At which strain along [1-100] under uniaxial stress does the transverse strain of ScInCu2O4 (P-3m1) come to −0.44 %, within 0.05 %? Calculations with PBE in VASP 6.6.1 answer the question. For this question, the data set offers runs at -2, -1, +1 and +2 % and nowhere else.

The search begins at −2 %, which gives 0.49 %.

Because the value is too high and a crystal that is stretched in one direction usually shrinks across it, the search chooses −1 % next. That run returns 0.24 %.

A linear estimate from the last two runs puts the target near +1.7 %. We run at +2 %, the closest setting available, and obtain −0.46 %.

This meets the target. The answer is +2 %, which gives −0.46 %.

This table collects the runs described so far and keeps their order of execution.

| strain (%) | transverse strain (%) |
|---|---|
| −2 | 0.49 |
| −1 | 0.24 |
| 2 | −0.46 |